Calculations with PBE, run in GPAW, are used to find the biaxial strain in the (001) plane at which SrHfO3 (Imma) has a volume per atom of 14.641 Å³ to within 0.060 Å³. Runs can be performed only at -3, -1.5, 0, +1.5 and +3 %.

A first run at 0 % yields 14.044 Å³.

So far the value is too low. It is known that stretching a crystal usually gives it more volume. Accordingly, +3 % is tried next and gives 14.611 Å³. The result is close enough to the target, and no further runs are needed.